For Ag5HgSbO6 (P-31c), we look for the biaxial strain in the (11-20) plane that brings the volume per atom to 14.71 Å³, allowing a deviation of 0.02 Å³, and we do so by running PBE calculations in VASP. The calculations, however, can be carried out only at -3.6, -2.4, -1.2 and 0 %, so any answer has to come from among these settings.

At 0 %, the first calculation gives a value of 15.07 Å³. So far the result is too high. Physics tells us that stretching a crystal usually gives it more volume, and following that hint we move to -1.2 %, where the value comes out at 14.95 Å³. A linear estimate from the last two runs places the target near -3.6 %. The nearest setting we can use is -3.6 %, and there the calculation gives 14.72 Å³. The result therefore lies close enough to the target of 14.71 Å³, and we stop after three runs.

For reference, the runs discussed above are gathered in the following table in the order in which they were made.

| strain (%) | volume per atom (Å³) |
|---|---|
| 0 | 15.07 |
| -1.2 | 14.95 |
| -3.6 | 14.72 |